The goal is the biaxial strain in the (11-20) plane at which WO3 (P6/mmm) has a density of 6.38 g/cm³, to within 0.02 g/cm³. Runs use r2SCAN in VASP. The calculations can be run at -1, 0, +1 and +2 % and at no other settings.

Starting at −1 %, the result is 6.50 g/cm³. The value so far is too high. Since stretching a crystal usually lowers its density, the next setting is +1 %, which gives 6.28 g/cm³.

The last two runs, joined by a straight line, point to about +0.1 %. The closest setting we can use is 0 %, giving 6.39 g/cm³. The result lies within the tolerance, and the search ends after three runs.